Strain along [001] under uniaxial stress and the maximum zone-centre phonon frequency without LO shift of Al2NiCu (P4/mmm)

The task for Al2NiCu (P4/mmm) is to find the strain along [001] under uniaxial stress that brings its maximum zone-centre phonon frequency without LO shift to 354.0 cm⁻¹, within 1.0 cm⁻¹, using r2SCAN calculations in the unnamed code. Available settings for the runs: 0, +1, +2 and +3 %, and no others.

The search starts at 0 %, which gives 361.6 cm⁻¹. With the starting run at the edge of the range and its value too high, all remaining candidates lie on one side. Result for +2 %: 347.0 cm⁻¹. Drawing a straight line through the two latest results puts the target at about +1.0 %, so +1 % is used as the nearest available setting. Result: 354.1 cm⁻¹. Close enough to 354.0 cm⁻¹. Done after three runs.